The search concerns 12 elemental crystals, and the goal is a density of states near the Fermi level of 0.505 states/eV per atom, within 0.040 states/eV per atom. With PBE+D4 in VASP 6.6.1, the candidates are calculated one at a time. Each candidate has a mean nearest-neighbour distance known from earlier calculations. These values appear in the following table.

```
candidate  structure  mean nearest-neighbour distance (Å)
In            I4/mmm                                 3.30
Ca            I4/mmm                                 3.75
S              Pm-3m                                 2.54
Sr               bcc                                 4.07
Au               fcc                                 2.90
Se             Pm-3m                                 2.79
Ca               fcc                                 3.89
S               R-3m                                 2.54
K                bcc                                 4.51
La            I4/mmm                                 3.60
Cs               bcc                                 5.25
Se              Pbam                                 2.58
```

For elemental crystals, earlier results link a larger mean nearest-neighbour distance to a higher density of states near the Fermi level in most cases. The choice of the next candidate follows this rule. We begin with S (R-3m), which gives 0.443 states/eV per atom. Since the value falls short of the target, the search moves to Se (Pbam), whose mean nearest-neighbour distance of 2.58 Å is larger. Its result is 0.494 states/eV per atom. With this result inside the tolerance, the search among the crystals stops here.